## Tuning the band gap of Ga3SbAs2 (Imm2) through the share of As replaced by P

The aim is to find the share of As replaced by P at which the band gap of Ga3SbAs2 (Imm2) equals 0.47 eV to within 0.03 eV. I use PBE calculations carried out with GPAW. The structures used here had been relaxed beforehand with PBEsol, a different method. For this question I was limited to 0, 25, 50, 75 and 100 %.

My first run, at 25 %, gives 0.32 eV. This is too low, and a single run does not show which direction to take, so I run a second calculation at 75 %. It gives 0.61 eV. Following a straight line through the last two runs, the target should lie near 51 %. The nearest available setting, 50 %, gives 0.45 eV. This is close enough to 0.47 eV to meet the tolerance, and I stopped there.